### A crystal with a chosen elastic constant C11 from among crystals that contain barium

Among 11 crystals that contain barium, we look for an elastic constant C11 of 270.6 GPa, allowing 9.0 GPa. Candidates are calculated one after another with SevenNet-0 in SevenNet.

Earlier calculations provide the following formation energies for the candidates.

\begin{tabular}{lr}
\hline
candidate & formation energy (eV/atom) \\
\hline
BaTiO3 (cubic perovskite) & -3.13 \\
Ba2NbInO6 (P4/mmm) & -2.54 \\
Ba2NaRuO6 (Fm-3m) & -1.85 \\
Ba2AuPtAs2 (P-6m2) & -0.99 \\
BaNaNb2O6 (P4/mmm) & -2.63 \\
BaHf2PbO6 (P4/mmm) & -3.00 \\
BaGa5 (P6/mmm) & -0.33 \\
Ba2TiNbTe6 (P-3m1) & -1.05 \\
Ba4ZrSn3O12 (Im-3m) & -2.51 \\
BaReF6 (R-3m) & -2.73 \\
BaTaSbO6 (P312) & -2.48 \\
\hline
\end{tabular}

Since earlier results for crystals that contain barium mostly pair a higher formation energy with a lower elastic constant C11, we choose candidates accordingly.

1. We start with BaReF6, which gives 59.3 GPa.
2. The value is too low, and BaTiO3, having a lower formation energy of -3.13 eV/atom, is therefore examined. It gives 273.9 GPa.

With this result the crystal meets the target of 270.6 GPa, and we stop after two runs.